Tuning the volume per atom of La2ScInO6 (P2_1/c) by biaxial strain in the (001) plane

This page records a search for the biaxial strain in the (001) plane that brings the volume per atom of La2ScInO6 (P2_1/c) to 13.813 Å³ (tolerance 0.030 Å³), using MACE-MPA-0 as implemented in MACE. The setting may take the values -2.4, -1.2, 0, +1.2 and +2.4 % and no others.

Starting at 0 %, the calculation returns 13.963 Å³.

So far the value is too high. It is known that stretching a crystal usually gives it more volume. The search therefore continues with -2.4 %, and the result is 13.655 Å³.

A straight line through the last two runs reaches the target at about -1.2 %. The nearest available setting, -1.2 %, gives 13.802 Å³.

The result is within the tolerance, so no further runs are needed. The search required three runs in total.